The question is which of 11 crystals that contain phosphorus has a density of 6.8 g/cm³, within 0.2 g/cm³. The density is calculated with SevenNet-l3i5 in SevenNet, one candidate at a time.

The table gives the known mean atomic mass of each candidate.

```
candidate,structure,mean atomic mass (u)
BaPd2AsP,P4mm,91
YAu2P2,I4/mmm,109
Ga2In2Sb3P,R3m,96
Ta2NbP3,P-62m,91
Mg2PBr,P3m1,40
GaBP2,P3m1,36
In2SbP,R-3m,96
Ga2In3AsP4,R3m,68
Zr3P4,I-43d,57
AlGa3AsP3,R3m,50
AlGa4AsP4,R3m,50
```

For crystals that contain phosphorus, earlier results show a higher density mostly in those with a higher mean atomic mass. The search follows this.

I started with Zr3P4. Its density comes out as 5.4 g/cm³. Too low. I moved to a higher mean atomic mass with Ga2In3AsP4 (68 u), which gives 4.6 g/cm³. Contrary to expectation from mean atomic mass, the result for Ga2In3AsP4 lies further from the target. The search continues with another candidate. Since the value is too low, the next choice is BaPd2AsP, whose mean atomic mass is higher at 91 u. The result is 6.8 g/cm³. That meets the target of 6.8 g/cm³, and the search stops after three runs.